### Finding the share of Os replaced by Be that gives Ti2MnOs (Heusler) the wanted volume per atom

The goal is a volume per atom of 13.021 Å³ for Ti2MnOs (Heusler), within 0.050 Å³. We vary the share of Os replaced by Be and calculate each setting with PBE in the unnamed plane-wave code. The workflow accepts only 0, 25, 50, 75 and 100 % as settings, so the answer has to come from this list.

We begin with 75 %, which gives 13.362 Å³. This is too high, and one run does not show which way to go, so we try 100 % next. It gives 13.051 Å³. The result falls within the tolerance, and we stop after two runs.